I want the biaxial strain in the (0001) plane that brings the volume per atom of ZnCo3Si5 (P3m1) to 13.176 Å³, within 0.030 Å³, and I find it through PET-OMAD-S calculations in UPET. Runs are possible at 0, +1.2, +2.4 and +3.6 %, and at no settings outside this list.

The first run, at 0 %, gives 12.810 Å³. So far the result has been too low. Stretching a crystal usually gives it more volume, which is why I chose +1.2 % for the next run. The result was 12.984 Å³.

From the last two runs, a linear estimate gives roughly +2.5 %. I use +2.4 %, as close as the settings allow, and get 13.173 Å³. That is within the tolerance, so the search stops here.

All runs described so far are summarized below, listed in the order they were made.

```
strain (%)  volume per atom (Å³)
0                         12.810
1.2                       12.984
2.4                       13.173
```